Which of 11 crystals of space group Fm-3m that contain chlorine has a mean nearest-neighbour distance of 2.622 Å, within 0.020 Å? I calculate the mean nearest-neighbour distance with PBEsol in GPAW, one candidate at a time.

The mean atomic mass is known for all candidates. The table below shows it.

| candidate | mean atomic mass (u) |
|---|---|
| K2AuSbCl6 | 61.0 |
| ZrTaCl6 | 60.6 |
| Cs2CuBiCl6 | 75.1 |
| Rb2PbCl6 | 65.6 |
| HfNbCl6 | 60.5 |
| Rb2MoCl6 | 53.3 |
| K2NaGaCl6 | 38.4 |
| Cs2AgSbCl6 | 70.8 |
| K3MoCl6 | 42.6 |
| Cs2SnCl6 | 66.4 |
| Rb2ScTlCl6 | 63.3 |

In earlier results for crystals of space group Fm-3m that contain chlorine, the mean atomic mass and the mean nearest-neighbour distance mostly rise together: a higher mean atomic mass usually means a larger mean nearest-neighbour distance. I let this guide the search. Starting with Rb2PbCl6, I find 2.767 Å. The result is above the target. I therefore choose Rb2MoCl6, with a lower mean atomic mass of 53.3 u, and get 2.619 Å. This is the crystal I was looking for, so the search ends after two runs.